# Finding the biaxial strain in the (001) plane at which ZrHfO4 (P-4m2) reaches a chosen minimum direct gap

Here I looked for the biaxial strain in the (001) plane that gives ZrHfO4 (P-4m2) a minimum direct gap of 3.444 eV, allowing a deviation of 0.050 eV. All runs used PW91 in FLEUR MaX-R8.1. The crystal structures themselves had been relaxed beforehand with a different method, PBEsol. Since the calculations can only be done at 0, +1.5, +3 and +4.5 %, the question really comes down to which of these settings gets closest.

Starting at 0 %, the value is 4.385 eV. Starting at an extreme setting has a useful consequence here: the value was too high, so every remaining candidate lies on the same side. The next run used +3 % and returned 3.757 eV.

A straight line through the last two runs reaches the target at about +4.5 %. The nearest setting available is +4.5 %, which gives 3.456 eV. This is close enough to the target of 3.444 eV, and the search ends after three runs.